For Ta3VO10 (Pm), we vary the pressure and calculate the band gap with LDA in GPAW 26.7.0 until it meets 1.261 eV, within 0.010 eV. For this question, the workflow performs runs at 0, 3, 6 and 9 GPa and at no intermediate setting.

A first run at 0 GPa returns 1.080 eV. The opening run at the extreme setting falls short of the target. This leaves settings on one side only, and 3 GPa comes next, with a result of 1.179 eV.

From a linear estimate on the last two points, the target lies at about 5.5 GPa. The run at the nearest setting, 6 GPa, gives 1.264 eV. The target of 1.261 eV is met within the tolerance, so no further run is needed.